Question: what biaxial strain in the (110) plane gives V3Mn3Ga2N2 (P-4m2) a volume per atom of 11.428 Å³, within 0.009 Å³? Runs at several settings with PBE in the unnamed plane-wave code answer it. Only the following settings can be run: -1.5, -1, -0.5 and 0 %.

We start at 0 % and obtain 11.616 Å³. So far the result is too high. From physics we know that stretching a crystal usually gives it more volume. Following that, the next run is at -1 %, which gives 11.487 Å³.

The linear estimate from the last two runs is about -1.46 %. The nearest setting that can be used is -1.5 %. It gives 11.426 Å³. This is within the tolerance, so the search stops here.